# A worked example: the band gap of MgSiO3 (C2/m) as a function of the strain along [010] under uniaxial stress

In this example, the question is at which strain along [010] under uniaxial stress the band gap of MgSiO3 (C2/m) reaches 6.15 eV, within 0.01 eV. To answer it, we run calculations with HSE06@PBE in GPAW. One detail to keep in mind is that the crystal structures were relaxed with PBE before these calculations were made. Keep in mind that runs can only be done at the following settings: 0, +0.75, +1.5 and +2.25 %.

At +0.75 %, the first run comes out at 6.24 eV. Too high so far. One run is not enough to tell the direction, so the next calculation is at 0 %, giving 6.33 eV. A straight line through the last two runs reaches the target at about +1.50 %. The nearest available setting is +1.5 %, which gives 6.15 eV. This result is close enough to the target of 6.15 eV, and the search stops here after three runs.